We seek, among 12 crystals that contain hafnium, a crystal whose density equals 7.28 g/cm³ to within 0.08 g/cm³. Each candidate is computed in turn with PBE+D3(BJ) in GPAW.

Below, the candidates are listed with their known mean atomic mass.

```
candidate    structure  mean atomic mass (u)
ZrHfSnSe6           Cm                    96
HfSeS               Cm                    97
Hf5Te3Se7         P3m1                   122
Hf2TiTe2Se4       P3m1                   108
ZrHf2TeS5           Cm                    82
ZrHf3S8          P-3m1                    74
Hf5Se4S6          P3m1                    93
Hf4Te4SeS3        P3m1                   117
Hf3TiS8          P-3m1                    70
HfV4Se5S5         P3m1                    62
Hf2TeSeS2         P3m1                   105
HfReMo2S8         P3m1                    68
```

For crystals that contain hafnium, earlier results show that a higher mean atomic mass mostly goes with a higher density. This trend guides the choice of the next candidate. First in line is HfV4Se5S5, with a density of 5.59 g/cm³. Next is HfSeS, whose mean atomic mass of 97 u is higher. Its result is 6.98 g/cm³. From a straight line through the two latest points, the target lies near a mean atomic mass of 105 u. We calculate Hf2TeSeS2, at 105 u, and obtain 7.29 g/cm³. Since this agrees with the target of 7.28 g/cm³, the search ends with this crystal.